### A crystal with a target volume per atom among crystals of space group R-3m

A volume per atom of 11.351 Å³, within 0.400 Å³, is the target. The 13 candidates are crystals of space group R-3m, and each is calculated individually with PBE in VASP 6.6.1.

The mean atomic mass of each candidate is already known and listed below.

| candidate | mean atomic mass (u) |
|---|---|
| GeBi2Te4 | 143.0 |
| Eu2SeO | 99.7 |
| B6Sb | 26.7 |
| Zr4Ti2NbN7 | 46.5 |
| ZrHgN2 | 80.0 |
| Hf3V2N5 | 70.7 |
| FePtSi4 | 60.5 |
| GdInN2 | 75.0 |
| ZrRuN2 | 55.1 |
| MgNiO2 | 28.7 |
| CoAgO2 | 49.7 |
| Tb2Al3Co14 | 64.4 |
| Zr2SiC | 55.6 |

The choice of candidates rests on earlier results for crystals of space group R-3m. In these, the volume per atom is mostly larger where the mean atomic mass is higher. Beginning with MgNiO2, the calculated volume per atom is 9.441 Å³. Since the result is too low, Zr4Ti2NbN7 is chosen next for its higher mean atomic mass of 46.5 u. It yields 11.224 Å³. With this result, the target of 11.351 Å³ is met within the tolerance. The crystal sought has thus been found.